## Finding the biaxial strain in the (001) plane that gives Si5Pb3 (Pmm2) a target mean nearest-neighbour distance

For Si5Pb3 (Pmm2) we ask which biaxial strain in the (001) plane gives a mean nearest-neighbour distance of 2.4747 Å within 0.0020 Å. The answer comes from a series of PBEsol calculations carried out in the unnamed plane-wave code. Only -2, -1, 0, +1 and +2 % can be chosen as settings for a run.

The starting run at 0 % comes out at 2.4840 Å. At this point the value is too high. Recall that stretching a crystal usually moves its atoms apart. Following this, we move to -2 %, which gives 2.4670 Å.

Drawing a straight line through the last two points, we expect the target at about -1.1 %. At -1 %, the nearest setting we can use, the result is 2.4752 Å. That is within the tolerance, and the search ends here.